This section describes a search among 12 crystals that contain hafnium for a formation energy of -0.537 eV/atom (tolerance 0.090 eV/atom). Candidates were calculated sequentially with r2SCAN in VASP 6.6.1.

The table below gives the mean nearest-neighbour distance of each candidate, taken from earlier calculations.

```
candidate           mean nearest-neighbour distance (Å)
Zr2HfTiN4 (P2/m)                                   2.22
HfWMo2N4 (P3m1)                                    2.19
Hf5InN6 (C2/m)                                     2.26
HfFe2PbO6 (R32)                                    2.02
HfPdGe2 (I4/mcm)                                   2.70
Hf2WMoN4 (C2/m)                                    2.22
ZrHfTi2Si4 (Pmm2)                                  2.61
HfSiGeSnO8 (P-1)                                   1.86
HfSiO4 (P4/mmm)                                    2.05
HfTi2V2Si3 (Pmmm)                                  2.58
BaSrHf2O6 (P4/mmm)                                 2.23
HfAg5Sn2 (Pmm2)                                    2.91
```

Previous results for crystals that contain hafnium show a general tendency for the formation energy to be higher when the mean nearest-neighbour distance is larger, and candidates were chosen with this in mind. The first candidate is HfSiGeSnO8, for which the formation energy comes out at -2.522 eV/atom. The value lies below the target. The next candidate, Hf5InN6, has a larger mean nearest-neighbour distance of 2.26 Å and yields -1.540 eV/atom. A straight line through the last two results puts the target at a mean nearest-neighbour distance of about 2.67 Å. Of the remaining candidates, HfPdGe2 comes closest (2.70 Å), and it gives -0.433 eV/atom. From the last two results, a linear estimate gives a mean nearest-neighbour distance of approximately 2.66 Å. Among the candidates not yet calculated, ZrHfTi2Si4 (2.61 Å) is nearest, and its value is -0.530 eV/atom. This crystal is therefore the one sought, and the search ends here.